The aim is to find the share of Ti replaced by Mg that brings the lattice parameter c of Ti (hcp) to 4.692 Å within 0.001 Å. We calculate this with MACE-MPA-0 in MACE 0.3.16. We compute this quantity only at 0, 2.78, 4.17 and 6.25 %.

The first run, at 6.25 %, gives 4.695 Å. Because the first run sits at an extreme setting and its value exceeds the target, every remaining candidate lies on one side. The next run uses 4.17 % and yields 4.688 Å. The neighbouring settings 4.17 % and 6.25 % bracket the target of 4.692 Å, yet both results lie outside the tolerance. Setting 6.25 % comes closest at 4.695 Å. Linear interpolation between the two places the target near 5.4 %.